Adjusting strain along [001] under uniaxial stress to reach a specified mean nearest-neighbour distance in Mg3MnO4 (C2/m)

Which strain along [001] under uniaxial stress gives Mg3MnO4 (C2/m) a mean nearest-neighbour distance of 2.121 Å, to within 0.001 Å? This is determined by calculations with PET-OMat-S in UPET. Runs are possible at -1.5, -0.75, 0, +0.75 and +1.5 % only.

Starting at 0 % gives 2.134 Å. Stretching a crystal usually moves its atoms apart. With the value too high, -0.75 % is the next setting, and it yields 2.129 Å. From the last two runs, a linear estimate gives roughly -1.95 %. The closest setting that can be used is -1.5 %. It yields 2.122 Å. This matches the target within tolerance. Three runs in total.

All runs from the text above, in order of execution, are collected in the table below.

| strain (%) | mean nearest-neighbour distance (Å) |
|---|---|
| 0 | 2.134 |
| -0.75 | 2.129 |
| -1.5 | 2.122 |